A target elastic constant C13 among crystals of space group P6_3mc

This search looks for a crystal with an elastic constant C13 of 103 GPa, within 7 GPa, among 15 crystals of space group P6_3mc. The elastic constant C13 is calculated with PET-OMat-S in UPET, one candidate at a time.

The following table lists the volume per atom of each candidate. These values come from earlier calculations.

```
candidate  volume per atom (Å³)
TaC                      14.133
Si2SnC3                  12.393
Al4AsP3                  21.495
Si2PbC3                  12.987
CdCu2O3                  13.276
NbCrAlC                  13.102
TaAlMoC                  14.053
ReBC                      8.755
MoSi2C3                  11.234
KSnAs                    32.778
CaAuSb                   25.451
Na6ZnSe3S                24.407
Si2GeC3                  11.033
In5C3N                   17.216
HfTiSbP                  19.451
```

The choice of candidates is guided by earlier results for crystals of space group P6_3mc. In these, the elastic constant C13 is mostly lower when the volume per atom is larger.

The first candidate is Si2PbC3. Its elastic constant C13 comes out as 56 GPa. The value is too low. ReBC is calculated next, because its volume per atom of 8.755 Å³ is smaller. The result is 249 GPa. From the two latest results, a linear estimate puts the target at a volume per atom of 11.956 Å³. The next candidate is Si2SnC3, whose volume per atom is 12.393 Å³. The calculation gives 65 GPa. Fitting a straight line to the last two results gives a volume per atom of about 11.642 Å³. Of the candidates left, MoSi2C3 is closest, with 11.234 Å³. It yields 102 GPa. This is the crystal the search was looking for. It was found after four runs.